At which biaxial strain in the (001) plane does Cs2Pb2IBr2Cl3 (Pmm2) have a volume per atom of 42.0 Å³? A deviation of up to 0.1 Å³ is accepted. The search uses PET-MAD-S 1.6 calculations run in UPET 0.3.1. Runs are possible only at the following settings: -1, 0, +1 and +2 %.

The first run is made at +1 %. It gives 41.3 Å³. The last result was too low. It follows from physics that stretching a crystal usually gives it more volume. The search accordingly proceeds to +2 %. The run gives 42.0 Å³. The target of 42.0 Å³ is met within the tolerance. The search stops here.